Using Quantum ESPRESSO with PW91, I looked for the pressure at which the mean nearest-neighbour distance of AlPt (P2_13) came to 2.610 Å, allowing a deviation of 0.001 Å. Only the settings 0, 1.5, 3 and 6 GPa were available for runs, so I could not check anything in between.

At 0 GPa, the first result was 2.622 Å.

Since pressure usually brings the atoms closer together and the current value was too high, the next run went to 1.5 GPa. That run gave 2.615 Å.

A straight line through the last two runs reached the target at about 2.6 GPa. The nearest available setting was 3 GPa, which gave 2.609 Å.

That was within the tolerance of the target, so the search stopped there.

Here are all the runs described above, in the order I ran them:

```
pressure (GPa)  mean nearest-neighbour distance (Å)
0                                             2.622
1.5                                           2.615
3                                             2.609
```